BeO (wurtzite): setting the c-axis thermal expansion coefficient at 300 K by pressure

Target: a c-axis thermal expansion coefficient at 300 K of 3.1 ×10⁻⁶/K for BeO (wurtzite), within 0.1 ×10⁻⁶/K. The setting varied is pressure, and each run uses PET-OMAD-S in UPET. No settings other than 0, 3, 6 and 12 GPa are available for calculation.

At 0 GPa, the first result is 3.4 ×10⁻⁶/K. Too high at the first, end-of-range setting. That leaves settings on one side only. The next, 6 GPa, gives 2.0 ×10⁻⁶/K. With the target bracketed by 0 GPa and 6 GPa, the next run is at 3 GPa, which gives 2.7 ×10⁻⁶/K. No setting meets the target. 0 GPa and 3 GPa are neighbours, and 3.1 ×10⁻⁶/K lies between their results, but neither is within the tolerance. The closest is 0 GPa, at 3.4 ×10⁻⁶/K. A straight line between the two reaches 3.1 ×10⁻⁶/K at about 1.3 GPa.

The complete set of runs, listed in the order performed, is as follows.

\begin{tabular}{lr}
\hline
pressure (GPa) & c-axis thermal expansion coefficient at 300 K (×10⁻⁶/K) \\
\hline
0 & 3.4 \\
6 & 2.0 \\
3 & 2.7 \\
\hline
\end{tabular}